Adjustment of biaxial strain in its plane for a prescribed minimum direct gap of WMoSe2S2 (single layer)

Calculations with PBEsol in VASP were used to determine the biaxial strain in its plane at which the minimum direct gap of WMoSe2S2 (single layer) reaches 1.798 eV, within 0.010 eV. No settings other than -0.8, 0, +0.8 and +1.6 % were considered in the calculations.

The first run, at 0 %, gives 1.754 eV. As the value is too low and a single run gives no direction, a further run at +0.8 % is required. It gives 1.657 eV. As the last step led away from the target, -0.8 % is tried instead, on the other side, giving 1.794 eV. This value lies within the tolerance, so the search was concluded after three runs.